Finding the biaxial strain in the (11-20) plane at which TiTaAl10 (R-3) reaches a target mean nearest-neighbour distance

Target: a mean nearest-neighbour distance of 2.717 Å for TiTaAl10 (R-3), within 0.002 Å. Setting to vary: biaxial strain in the (11-20) plane. Each value is calculated with MACE-MPA-0 in MACE 0.3.16. Only -1.5, -1, -0.5 and 0 % can be used as settings.

At 0 %, the first run gives 2.742 Å. We try -1 % next, because the value is too high and stretching a crystal usually moves its atoms apart. The run gives 2.723 Å. From the last two runs, a linear estimate gives about -1.32 %. The closest setting we can use is -1.5 %. This gives 2.713 Å. No setting meets the target. -1.5 % and -1 % are neighbours, and 2.717 Å lies between their results. Neither result is within the tolerance. The closest is -1.5 %, with 2.713 Å. A straight line between the two results reaches 2.717 Å at about -1.30 %.